# TiPt (Pmma): finding the thickness of a film with (001) faces that gives a chosen work function

The question is which thickness of a film with (001) faces gives TiPt (Pmma) a work function of 3.434 eV, to within 0.003 eV. I answered it with PBE calculations in SIESTA. All structures had been relaxed with PBEsol before these runs. Runs are only available at 4.8, 9.6, 14.5 and 19.3 Å.

I started at 14.5 Å and got 3.441 eV. That is too high, and one run doesn't tell which way to go, so I tried 4.8 Å: 3.752 eV. Wrong way. Going to the other side, 19.3 Å gives 3.433 eV. That is close enough, so the search stops after three runs.